Target: a shear modulus of 14.7 GPa ± 3.0 GPa, sought among 16 crystals that contain oxygen. Each candidate is a separate MACE-MPA-0 calculation in MACE. For each candidate, the formation energy is already known from earlier calculations and is given here.

```
candidate   structure  formation energy (eV/atom)
Ba2TaBiO6        C2/m                       -2.70
MgCdCuO3           Cm                       -1.44
CeGd2O3         I-4m2                       -2.81
Ag4SO           P-43m                       -0.16
BaNaCuO2         C2/c                       -1.63
Mg2Zn2CdO5        R3m                       -1.93
Hf2GeSnO8        Cmmm                       -2.71
YScAl2O6        P-3m1                       -3.38
MgZnO2          P-4m2                       -2.17
Ba3ZrSn2O9     P4/mmm                       -2.68
Li2Ta2CdO7     I4/mmm                       -2.51
La4AlCuO8        C2/m                       -3.08
NbO2           rutile                       -2.59
BaCaGe2O6      P4/mmm                       -2.26
Al4As3PO16        I-4                       -2.33
NaNbO3            R-3                       -2.59
```

For crystals that contain oxygen, earlier results link a higher formation energy to a lower shear modulus in most cases, so candidates were chosen with this in mind.

Starting with YScAl2O6, the calculated shear modulus is 85.9 GPa.

The value is above the target, so BaNaCuO2 is chosen for its higher formation energy of -1.63 eV/atom. Its result is 15.2 GPa.

That matches 14.7 GPa closely enough, so the search stops after two runs.